SrZrAl2O6 (I-42m): determination of the pressure that yields a specified volume per atom

For SrZrAl2O6 (I-42m), the pressure was sought at which the volume per atom equals 10.193 Å³ to within 0.020 Å³, using LAMMPS with rigid-ion Morse. No settings other than 0, 2.5, 5 and 10 GPa are accessible in the calculations.

An initial calculation at 0 GPa resulted in 10.331 Å³.

It is known that pressure lowers the volume per atom. Because the current value is too high, 5 GPa was chosen next, and it yielded 10.083 Å³.

From a straight line through the last two points, the target is expected at approximately 2.8 GPa, so the nearest available setting, 2.5 GPa, was used next, giving 10.202 Å³.

With this result inside the tolerance, the search was concluded after three runs.